## Tuning the transverse strain of Sr2NiTeO6 (I4/m) by strain along [001] under uniaxial stress

Using r2SCAN in the unnamed plane-wave code, we looked for the strain along [001] under uniaxial stress at which the transverse strain of Sr2NiTeO6 (I4/m) comes to -0.167 %, allowing a deviation of 0.030 %. Calculations are available only at -1, -0.5, +0.5 and +1 %, so the answer is limited to these settings.

The first run, at -1 %, gives 0.313 %.

Given that a crystal that is stretched in one direction usually shrinks across it, a value that is too high points toward -0.5 %, and the run there gave 0.151 %.

The last two runs, joined by a straight line, suggest roughly +0.48 %, and the nearest setting we could use, +0.5 %, yields -0.164 %.

This is within the tolerance, which ends the search after three runs.